### Screening crystals that contain aluminium by density

We have 11 crystals that contain aluminium. We want one whose density is 3.774 g/cm³, give or take 0.200 g/cm³. Candidates are calculated one by one with PBE in VASP.

The mean atomic mass is already known for every candidate. It is listed below.

```
candidate    structure  mean atomic mass (u)
Al4CuAg         P4/mmm                  46.6
GaAlN2          P4/mmm                  31.2
AlSbP2Cl2         P2/m                  46.9
AlCuPt            P3m1                  95.2
Hf3Al3C5      P6_3/mmc                  61.5
VAl3            I4/mmm                  33.0
Al4Ni3Pt        P4/mmm                  59.9
Al4CoNi2Ag        Pmmm                  49.0
Ti2AlRu         P4/mmm                  55.9
AlInS3        P6_3/mmc                  47.6
Ti3Al       Cu3Au type                  42.6
```

For crystals that contain aluminium, earlier results link mean atomic mass and density. Where the mean atomic mass is higher, the density is mostly higher too. That steers the search. The first candidate is Al4Ni3Pt. Its density comes out at 7.787 g/cm³. Too high. The next candidate should have a lower mean atomic mass. We take VAl3 (33.0 u), which gives 3.713 g/cm³. This crystal meets the target of 3.774 g/cm³. The search is complete.